There are 12 crystals of four elements to choose from. We look for one with an elastic constant C33 of 315.26 GPa, within 10.00 GPa, calculating one candidate at a time with MACE-MPA-0 in MACE 0.3.16. The table below lists the mean nearest-neighbour distance of each candidate, as known from earlier calculations.

```
candidate,structure,mean nearest-neighbour distance (Å)
MnFeNi3Pt3,P4mm,2.5910
TaNb2VC3,R3m,2.1627
Co3PdSi3Ge,R3,2.3483
Li4GaIn2As,R-3m,2.7652
Ti2NbMoN4,P4/mmm,2.1065
ScAl2InSe6,R3,2.5952
Ta2Mo2CN,I-4m2,2.0710
ScInCu2O4,P-3m1,1.9332
Y2MnCoO6,P-6m2,2.0025
Ti4Nb2CN5,P-3m1,2.1469
Al8Sb4AsP3,R3m,2.4640
SrZn2AsP,P3m1,2.6327
```

Among crystals of four elements, a larger mean nearest-neighbour distance has in earlier results mostly gone together with a lower elastic constant C33. The search draws on this tendency.

1. Starting with Y2MnCoO6, we obtain 217.41 GPa.
2. Too low a result points to a crystal with a smaller mean nearest-neighbour distance. The choice is ScInCu2O4, with 1.9332 Å. It yields 316.16 GPa.

This meets the target of 315.26 GPa within the tolerance. The crystal sought has been found after two runs.